## Finding the biaxial strain in the (001) plane that gives Mo4Te5S3 (Pm) a chosen band gap

At which biaxial strain in the (001) plane does the band gap of Mo4Te5S3 (Pm) reach 0.575 eV, to within 0.010 eV? Calculations with PBE+rVV10L in VASP 6.6.1 answer this. Before these calculations, each structure was relaxed using PBE+D3(BJ). The available settings are -1.5, 0, +1.5 and +3 %, and no others.

A first run is made at 0 %. It gives 0.545 eV. This falls short, but a single run gives no direction. A second run, at +3 %, gives 0.280 eV. That moved away from the target, so the search turns back to −1.5 %. It gives 0.569 eV. That meets the target of 0.575 eV within the tolerance, so no further runs are needed.